In this exercise, we look for the biaxial strain in the (001) plane at which ThReB4 (Cmmm) has a volume per atom of 11.17 Å³, to within 0.02 Å³. The calculations use r2SCAN in VASP 6.6.1. The available runs cover -1, 0, +1 and +2 %, and no other settings.

We start at +1 % and get 11.33 Å³. So far the value is too high. Since stretching a crystal usually gives it more volume, the next run uses 0 %, which gives 11.17 Å³. This lies within the tolerance of the target, so no further runs are needed.